Here we have 13 crystals of three elements, and we look for one with a density of 10.496 g/cm³, within 0.300 g/cm³. The density is calculated for one candidate at a time with PET-MAD-S 1.6 in UPET 0.3.1.

The table below lists the mean atomic mass of each candidate, which we already know.

```
candidate	mean atomic mass (u)
Zr4W3N7 (C2/m)	72.5
Mg3Se2S (P-3m1)	43.8
KNbS2 (P6_3/mmc)	49.0
ZnSnSe2 (P-4m2)	85.5
SnSiO4 (P-42_1m)	35.1
ZrNb2C3 (P-3m1)	52.2
CuAu2Sn3 (P-3m1)	135.6
Si2Ge5Sn (P3m1)	67.3
YScF6 (Fm-3m)	31.0
CuAgSn (R3m)	96.7
Mg2TaN3 (C2/m)	45.3
AlCuRu (half-Heusler)	63.9
B3SbP2 (Imm2)	36.0
```

For crystals of three elements, a higher mean atomic mass mostly goes with a higher density, as earlier results show. That helps us decide which candidate to try.

We begin with ZrNb2C3, and the result is 7.342 g/cm³. That is too low, so next we try a crystal with a higher mean atomic mass: ZnSnSe2, whose mean atomic mass is 85.5 u. It gives 4.848 g/cm³. ZnSnSe2 moved us away from the target, which the rule of thumb did not predict. This shows that the mean atomic mass is only part of the story. We continue the search. We are below the target, which points to a higher mean atomic mass. The next candidate is CuAu2Sn3, with a mean atomic mass of 135.6 u, and it gives 10.485 g/cm³. This crystal meets the target of 10.496 g/cm³, so no more candidates need to be checked. In total the search took three runs.